I searched 11 crystals that contain selenium for a maximum zone-centre phonon frequency without LO shift of 185.8 cm⁻¹, with a tolerance of 10.0 cm⁻¹, calculating one candidate at a time with MACE-MPA-0+D3(BJ) in MACE.

From earlier calculations I already had the volume per atom of each candidate:

| candidate | structure | volume per atom (Å³) |
|---|---|---|
| TiSnSeS3 | P3m1 | 21.615 |
| InSb3Te4Se2 | Cm | 29.592 |
| Al3Ga5Se8 | P3m1 | 24.744 |
| Ge2SeS3 | P3m1 | 20.433 |
| GeSn2Se6 | P-31m | 24.356 |
| InCdAgSe3 | Cm | 28.233 |
| MoTeSe | P-6m2 | 22.259 |
| MgZnCd2Se4 | Cm | 26.641 |
| WMoTe2Se2 | P3m1 | 22.344 |
| Be3Cd3Se5S | P3m1 | 21.842 |
| W2Mo2SeS7 | Cm | 18.229 |

For crystals that contain selenium, earlier results show that those with a larger volume per atom mostly have a lower maximum zone-centre phonon frequency without LO shift, so I used that to guide the choice.

I began with WMoTe2Se2. Its maximum zone-centre phonon frequency without LO shift comes out at 309.6 cm⁻¹.

Since the value is too high, the next choice is Al3Ga5Se8, whose volume per atom is larger at 24.744 Å³. The result is 397.5 cm⁻¹.

That result for Al3Ga5Se8 goes against the trend, so the volume per atom alone doesn't decide it. I continued from this point. With the value too high, the next candidate is InSb3Te4Se2, with a larger volume per atom (29.592 Å³). It yields 180.7 cm⁻¹.

So this is the crystal I was looking for.